Among 12 crystals of space group I4/mcm, one with a density of 5.34 g/cm³, within 0.30 g/cm³, was sought. Each candidate was calculated in turn with PBEsol in the unnamed code.

Each candidate's mean atomic mass, known beforehand, is given in the table below.

<table>
<tr><th>candidate</th><th>mean atomic mass (u)</th></tr>
<tr><td>TlS</td><td>118</td></tr>
<tr><td>Zr2Ga</td><td>84</td></tr>
<tr><td>TaSb2</td><td>141</td></tr>
<tr><td>SrB2C2</td><td>27</td></tr>
<tr><td>LuAgTe2</td><td>135</td></tr>
<tr><td>In2Rh</td><td>111</td></tr>
<tr><td>TiSb2</td><td>97</td></tr>
<tr><td>GaTlSe2</td><td>108</td></tr>
<tr><td>Mn2P</td><td>47</td></tr>
<tr><td>KCuH3</td><td>21</td></tr>
<tr><td>In2Co</td><td>96</td></tr>
<tr><td>TaSn2</td><td>139</td></tr>
</table>

For crystals of space group I4/mcm, a higher mean atomic mass had mostly gone with a higher density in earlier results, and this was used to decide which candidate to try.

The search began with TaSb2, which gave 10.91 g/cm³.

This was too high, so a crystal with a lower mean atomic mass came next: Mn2P, whose mean atomic mass was 47 u. It gave 7.41 g/cm³.

The value was above the target. A lower mean atomic mass was needed, and KCuH3, at 21 u, gave 3.16 g/cm³.

A straight line through the last two results put the target at a mean atomic mass of about 34 u. Of the candidates left, SrB2C2 came nearest, at 27 u, and gave 3.81 g/cm³.

No untried candidate was found with a mean atomic mass between 27 u and 47 u, the range in which the results and the search rule placed the wanted crystal. The nearest value recorded was 3.81 g/cm³, for SrB2C2. The search was closed at that point.